Lu (hcp): the thickness of a film with (0001) faces required for a prescribed mean nearest-neighbour distance

For Lu (hcp), we searched for the thickness of a film with (0001) faces yielding a mean nearest-neighbour distance of 3.34 Å within 0.01 Å, with each run calculated at the PET-OMat-S level in UPET 0.3.1. Runs can be carried out only at 5.5, 10.9, 16.4 and 21.9 Å, with no intermediate settings.

A first calculation at 5.5 Å gives a value of 3.27 Å.
With the first run placed at one end of the range of settings and its result too low, all remaining candidates lie on a single side. Among them, 16.4 Å comes next, and it gives 3.37 Å.
Since the target falls between the values at 5.5 Å and 16.4 Å, we chose 10.9 Å, which lies in between, and obtained 3.34 Å.
This agrees with the target of 3.34 Å within the tolerance, and the search therefore ends here.